Question: at which thickness of a film with (110) faces does the electron affinity of ZnBeO2 (I-42d) reach 3.52 eV, within 0.01 eV? Calculations with PBE in Quantum ESPRESSO 7.5 are used to find out. Calculations are limited to 4.6, 6.1, 7.6 and 9.1 Å.

First run at 6.1 Å: 3.59 eV.
With the value above target, the next run goes to 9.1 Å to see the trend. It gives 3.64 eV.
That step made things worse, so the search turns round to 4.6 Å. Result: 3.52 eV.
Close enough to 3.52 eV. Stopped after three runs.